Matching the density of Zn4CdSe5 (R3m) to a target through the biaxial strain in the (0001) plane

Using LAMMPS and Stillinger-Weber, we sought the biaxial strain in the (0001) plane at which the density of Zn4CdSe5 (R3m) comes to 5.405 g/cm³, with a tolerance of 0.007 g/cm³. We can run at -1.5, -1, -0.5 and 0 % and at no other setting.

The first run, at 0 %, gives 5.388 g/cm³.

-1 % is run next, because the value is too low and stretching a crystal usually lowers its density. It gives 5.455 g/cm³.

The target lies between the results at -1 % and 0 %, so the next run is at -0.5 %. It gives 5.421 g/cm³.

No available setting reaches 5.405 g/cm³ within tolerance. It lies between the results for the neighbours -0.5 % and 0 %, of which -0.5 % is closer, with 5.421 g/cm³. A straight line between them gives about -0.26 %.